**Selecting a crystal by bulk modulus from crystals that contain gallium**

The task is to find, among 14 crystals that contain gallium, one with a bulk modulus of 31 GPa within 7 GPa. Candidates are calculated one by one with PBEsol in VASP.

Each candidate's formation energy, as found in earlier calculations, appears in the table below.

```
candidate           formation energy (eV/atom)
GaIn3P4 (Amm2)                         -0.2305
Ga3SbP2 (P3m1)                         -0.2366
La2AlGaO6 (P4/mmm)                     -3.1014
AlGaS3 (R32)                           -0.8302
Li2MgGa (P6_3/mmc)                     -0.1571
GaCo3N (Pm-3m)                         -0.2663
Ga2InSbAs2 (I-4m2)                     -0.1867
GaIn5As3P3 (P3m1)                      -0.1965
Ga2In2SbAsP2 (Pm)                      -0.2023
AlGa2As3 (I-4m2)                       -0.3496
Ga3AsPN (Imm2)                         -0.2197
GaAgHg2Se4 (I-42m)                     -0.3030
Al2GaInSe6 (P1)                        -0.6609
ScAl2GaN4 (P3m1)                       -1.2917
```

For crystals that contain gallium, earlier results link a higher formation energy to a lower bulk modulus in most cases. The choice of the next candidate follows this trend.

1. The first candidate is GaAgHg2Se4, with a bulk modulus of 56 GPa.
2. The result is too high. A crystal with a higher formation energy follows, Li2MgGa at -0.1571 eV/atom, and gives 31 GPa.

Its result meets the target of 31 GPa within the tolerance, and the search among the crystals ends.